Which share of Ga replaced by Al gives Ga3InO6 (Cm) the wanted formation energy

To find the share of Ga replaced by Al at which the formation energy of Ga3InO6 (Cm) is -1.78 eV/atom, within 0.04 eV/atom, I ran a series of calculations with SevenNet-0 in SevenNet. Bear in mind that the calculations can be set up at 0, 33.3, 66.7 and 100 % and at no other settings.

To begin with I tried 66.7 %, which gave -2.36 eV/atom. It was too low, and without a second point I had no idea which way to go, so I ran 0 % as well, giving -1.80 eV/atom. Since this lies within the tolerance, the search was complete after two runs.